Using WC in GPAW, we calculate the minimum direct gap of 9 crystals of space group Pm one at a time until one comes to 2.24 eV, within 0.09 eV. All structures used here had first been relaxed with r2SCAN. For every candidate we already know the mean atomic mass, given in the following table.

```
candidate    mean atomic mass (u)
TaNbO5                      50.55
Ti2SnPb3O9                  65.34
AlIn2As3                    80.23
Si5GeN8                     23.22
SiGe5N8                     35.95
Al3GaSb2As2                 68.00
Nb2VSbO10                   37.04
TaNb2AsO10                  42.98
Hf2SiPbO8                   60.02
```

To choose the next candidate, we rely on a trend seen in earlier results for crystals of space group Pm: a higher mean atomic mass mostly comes with a smaller minimum direct gap.

We start with AlIn2As3, which gives 0.17 eV. Since this falls short, the next candidate should have a lower mean atomic mass. We take TaNb2AsO10, with 42.98 u, and get 2.20 eV. With this result inside the tolerance, the search has found its crystal after two runs.